# Looking through crystals of space group P2/m for a set formation energy

Which of 9 crystals of space group P2/m has a formation energy of −0.659 eV/atom, within 0.040 eV/atom? The formation energy is calculated with PET-MAD-S 1.6+D3(BJ) in UPET, one candidate at a time. Each candidate's mean nearest-neighbour distance is already known from past calculations. The table gathers them in one place.

\begin{tabular}{lr}
\hline
candidate & mean nearest-neighbour distance (Å) \\
\hline
ZrPtS4 & 2.4441 \\
MgZnCl4 & 2.4698 \\
YSc2AlN4 & 2.1994 \\
YSc2InN4 & 2.2799 \\
YSc2Al3N6 & 2.0484 \\
YSc2GaN4 & 2.2076 \\
ZrPtSn2Se8 & 2.6062 \\
ZrHf3Sn4S16 & 2.5520 \\
ScAg2BiS4 & 2.6792 \\
\hline
\end{tabular}

For crystals of space group P2/m, the mean nearest-neighbour distance and the formation energy tend to rise together. Earlier results show that a larger mean nearest-neighbour distance mostly means a higher formation energy. The search follows that hint. Starting with YSc2Al3N6, we get −1.613 eV/atom. That is too low, so the next candidate should have a larger mean nearest-neighbour distance. The choice is MgZnCl4, whose mean nearest-neighbour distance is 2.4698 Å. It gives −1.810 eV/atom. Against expectation, the result for MgZnCl4 drifts away from the target. So the mean nearest-neighbour distance is only part of the picture. The search carries on. A larger mean nearest-neighbour distance is sought next because the value is too low, and ZrPtSn2Se8, with a mean nearest-neighbour distance of 2.6062 Å, gives −0.682 eV/atom. That makes this crystal the answer. It took three runs to find it.